The question is at which pressure the volume per atom of MnCoSb2As2 (Pm) reaches 17.5 Å³, within 0.1 Å³. I answered it with PBE calculations in VASP. We can run the calculations at 0, 4, 8, 12 and 16 GPa and at no other setting.

A first calculation at 0 GPa returns 18.8 Å³. So far the value is too high. The next setting follows from the fact that pressure lowers the volume per atom, which points to 4 GPa. Its result is 17.6 Å³. That result is within the tolerance of the target, which ends the search.